### Matching a target formation energy within crystals that contain germanium

We ask which of 10 crystals that contain germanium has a formation energy of 0.130 eV/atom, within 0.030 eV/atom, and calculate the formation energy one candidate at a time with MACE-MPA-0 in MACE. From earlier calculations, the volume per atom of each candidate is known:

| candidate | structure | volume per atom (Å³) |
|---|---|---|
| Ge4BiSb3Te10 | Pm | 32.8 |
| Co2Ni2SiGe | P-6m2 | 11.2 |
| Ge2CSO | Cc | 17.8 |
| Ti2Mo2SiGe | P4mm | 15.7 |
| PtGe3Se2S2 | Imm2 | 20.5 |
| Ge5Pb | P3m1 | 26.1 |
| Si3GeO8 | P3 | 16.8 |
| Co3Pd3Si2Ge | P-6 | 12.9 |
| TiTaGe2 | Immm | 16.5 |
| ZrGe | Pnma | 18.9 |

The choice follows a trend in earlier results for crystals that contain germanium: a larger volume per atom usually comes with a higher formation energy.

For ZrGe, the first candidate, we obtain a formation energy of -0.822 eV/atom. The result falls short of the target. We therefore pick Ge5Pb, whose volume per atom is larger at 26.1 Å³, and obtain 0.130 eV/atom. This crystal is the one the search looks for, so it ends here.